Using PBEsol in GPAW, the pressure was adjusted from run to run to bring the mean nearest-neighbour distance of NiRuSi4 (R-3m) to 2.316 Å, within 0.005 Å. The available settings are limited to 0, 3, 6 and 12 GPa.

The first run, at 0 GPa, gives 2.355 Å. The current value is too high, and pressure usually brings the atoms closer together. The search therefore continued with 6 GPa, which produced 2.327 Å. Moving further in the same direction, to 12 GPa, gives 2.303 Å. Between the neighbouring settings 6 GPa and 12 GPa the result passes through 2.316 Å, but no available setting lands within the tolerance. The best is 6 GPa, which gave 2.327 Å. By linear interpolation the target would be reached at about 8.8 GPa.